## Search among crystals that contain niobium for a given density

Aim: find which of 13 crystals that contain niobium has a density of 4.736 g/cm³, within 0.100 g/cm³. The density is calculated with MACE-MPA-0+D3(BJ) in MACE, one candidate at a time.

The table gives the known mean atomic mass of each candidate.

| candidate | structure | mean atomic mass (u) |
|---|---|---|
| NbCuO3 | R-3c | 41 |
| K2TaNbO6 | Fm-3m | 45 |
| NbBiO4 | P2/c | 61 |
| LiNbAlBiO6 | Pm | 43 |
| KNaTaNbO6 | R3m | 43 |
| Sr2ScNbO6 | Fm-3m | 41 |
| NbAsO5 | P4/nmm | 35 |
| LiNbSO | C2/m | 37 |
| LuNbO4 | P-4m2 | 55 |
| TaNbO5 | C2/m | 51 |
| LaNbSi2O8 | I-4m2 | 35 |
| NbInO4 | Pban | 45 |
| NbAu3Te3Se | R3m | 143 |

For crystals that contain niobium, earlier results link mean atomic mass and density. A higher mean atomic mass mostly comes with a higher density. The choice below follows this.

Run 1 is for LiNbAlBiO6. It gives 5.882 g/cm³. This is too high. The next choice is NbAsO5, whose mean atomic mass is lower, at 35 u. It gives 4.358 g/cm³. A linear estimate places the target near a mean atomic mass of 37 u. The next candidate is LiNbSO (37 u), the closest of those remaining, with a result of 4.786 g/cm³. This crystal meets the target. The search is complete.